Objective: find the uniaxial strain along x at which the shortest interatomic distance of Sc (hcp) reaches 3.219 Å within 0.001 Å. Each run is a PBE calculation in the unnamed code. Runs are available only at the following settings: -3, -2.5, -2, -1.5, -1, -0.5, 0, +0.5, +1, +1.5, +2, +2.5 and +3 %.

Run 1, at +1.5 %: 3.231 Å.
The current result is too high. It is known that stretching a crystal usually moves its atoms apart. Accordingly, -1.5 % is chosen next. Result: 3.213 Å.
Assuming a linear dependence between the last two runs gives -0.50 %. The closest setting available, -0.5 %, yields 3.219 Å.
The tolerance is met. No further runs are made.